At which biaxial strain in the (100) plane does MgGeO3 (Cmcm) reach a mean nearest-neighbour distance of 1.963 Å, within 0.001 Å? TPSS calculations in VASP answer this. Runs are possible only at -1, -0.5, 0, +0.5 and +1 %.

A first run at +0.5 % yields 1.959 Å. Stretching a crystal usually moves its atoms apart. With the value too low, the search moves to +1 %, which gives 1.963 Å. The result is close enough to 1.963 Å, so the search is complete after two runs.